# Matching a target maximum zone-centre phonon frequency without LO shift within a set of crystals with the cubic perovskite structure

The task is to pick out, from 12 crystals with the cubic perovskite structure, one that has a maximum zone-centre phonon frequency without LO shift of 527.42 cm⁻¹ within 20.00 cm⁻¹. We calculate the maximum zone-centre phonon frequency without LO shift for a single candidate at a time with SevenNet-0, run in SevenNet 0.13.0.

Before we start, it helps to look at what earlier calculations tell us. The following table gives the volume per atom for each candidate.

```
candidate  volume per atom (Å³)
BaSnO3                     14.7
AlInO3                     10.3
PbTiO3                     12.5
CsTlF3                     22.1
BaNbO3                     14.3
CsCdF3                     19.1
BaInF3                     22.3
LaFeS3                     18.4
SrPbO3                     15.8
HfGeO3                     13.7
BaLiH3                     12.9
ScFeS3                     16.3
```

For crystals with the cubic perovskite structure, earlier results suggest that a larger volume per atom usually goes together with a lower maximum zone-centre phonon frequency without LO shift. This gives us a useful hint about which candidate to try next. To get started, we calculate BaLiH3 and obtain 1057.39 cm⁻¹. The result is too high. Following our rule, we turn to CsTlF3, which has a larger volume per atom of 22.1 Å³, and obtain 230.14 cm⁻¹. From a linear estimate based on the last two results, the target lies at a volume per atom of about 18.8 Å³. Among those left, CsCdF3 is nearest (19.1 Å³) and gives 325.45 cm⁻¹. To bring the value up toward the target, we pick a crystal with a smaller volume per atom, namely SrPbO3 with 15.8 Å³. It yields 568.56 cm⁻¹. Estimate by straight line: volume per atom ≈ 16.4 Å³. Next ScFeS3 (16.3 Å³): 522.50 cm⁻¹. So this is the crystal we were looking for, with a result close enough to 527.42 cm⁻¹. The search took five runs.